The aim is to find the strain along [001] under uniaxial stress at which Al2NiCu (P4/mmm) has a volume per atom of 12.30 Å³, to within 0.01 Å³. The runs use r2SCAN in the unnamed code. We can only run the calculations at 0, +1, +2 and +3 %.

We start at 0 % and get 12.27 Å³. Because stretching a crystal usually gives it more volume and the current value is too low, the next setting to try is +2 %. This yields 12.33 Å³. From the last two runs, a linear estimate points to +1.0 %. Rounding to the nearest available setting, we run at +1 % and obtain 12.30 Å³. The value lies within the tolerance of the target, so no further runs are needed.